Aim: to find the strain along [1-100] under uniaxial stress at which the minimum direct gap of KLaTe2 (R-3m) reaches 1.87 eV, within 0.01 eV. Method: PBEsol calculations in SIESTA. No setting other than -3, -2, -1 and 0 % can be used in the runs.

Starting at -3 %, the calculation yields 1.81 eV.
Since the result at the extreme setting was already too low, the search continues on the one remaining side with -1 %, which gives 1.93 eV.
The last two runs, joined by a straight line, place the target at about -2.0 %. At -2 %, the nearest setting available, the result is 1.87 eV.
This meets the target of 1.87 eV within the tolerance, and the search stops here.